At which thickness of a film with (010) faces the electron affinity of PbO2 (Pbcn) comes to 7.32 eV, within 0.02 eV, is settled here by calculations with HSE12s in VASP 6.6.1. The crystal structures had been relaxed beforehand with r2SCAN. Within this work, runs are possible at 5.9, 8.9, 11.9 and 14.8 Å and at no other settings.

Starting at 14.8 Å, the calculation gives 7.54 eV.

A value that is too high at an end of the range leaves just one direction to go. So the search moves to 8.9 Å. This run gives 7.31 eV. This is within the tolerance, so the search ends here.